Goal: a mean nearest-neighbour distance of 2.42 Å ± 0.03 Å among 9 crystals of three elements. Candidates are calculated one by one (PBEsol, the unnamed code). Each candidate's mean atomic mass is known beforehand and given below.

| candidate | structure | mean atomic mass (u) |
|---|---|---|
| ZrSnS3 | R3m | 61.22 |
| TaNb2W | F-43m | 137.65 |
| MgZnSe2 | R3m | 61.91 |
| In2Pb3O6 | I4/mmm | 86.11 |
| BaSr3O8 | Immm | 44.02 |
| Hf2CN | P-6m2 | 95.75 |
| TiSn3O8 | P3m1 | 44.33 |
| TiNb2Re | P2/m | 104.97 |
| HfCoF6 | Fm-3m | 43.93 |

Among crystals of three elements, a higher mean atomic mass has mostly gone with a larger mean nearest-neighbour distance in earlier results, and the choice follows this.

First: TiSn3O8, giving 1.86 Å. Too low, hence Hf2CN, with mean atomic mass 95.75 u, which is higher. It gives 2.25 Å. The result is too low. TiNb2Re, with the higher mean atomic mass of 104.97 u, follows and gives 2.70 Å. No remaining candidate lies in the required mean atomic mass window of 95.75 u to 104.97 u, which follows from the results and the rule that guided the search. The search therefore stops here, after three runs. Closest was Hf2CN, at 2.25 Å.